Dependence of the lattice parameter a of In2B2AsN3 (Cm) on the pressure

Calculations with PBE, performed in Quantum ESPRESSO, are used to find the pressure at which In2B2AsN3 (Cm) has a lattice parameter a of 12.0469 Å, allowing a deviation of 0.0080 Å. Calculations are available only at the settings 0, 2.5, 5, 7.5 and 10 GPa.

The initial run is made at 0 GPa and gives 12.1305 Å.

At this stage the value was too high. It is known that pressure usually shortens the lattice parameters. The search therefore turned to 2.5 GPa, and the result was 12.0892 Å.

A straight line through the last two runs reaches the target at about 5.1 GPa. The nearest available setting is 5 GPa, which gives 12.0521 Å.

That result is within the tolerance, and the search is complete after three runs.